# Locating the pressure at which Si2Ge2SnC (P3m1) reaches a target volume per atom

The question is which pressure brings the volume per atom of Si2Ge2SnC (P3m1) to 18.20 Å³, within 0.10 Å³. Calculations with rev-vdW-DF2 in VASP answer it. The available settings are limited to 0, 2, 4 and 8 GPa.

The search begins at 0 GPa, with a result of 18.41 Å³. Current result: too high. Because pressure lowers the volume per atom, the search moves to 2 GPa. Result: 17.90 Å³. No setting meets the tolerance. The target 18.20 Å³ lies between the results of the neighbouring settings 0 GPa and 2 GPa, but neither is close enough. The closest is 0 GPa, at 18.41 Å³. Linear interpolation between the two reaches the target at about 0.8 GPa.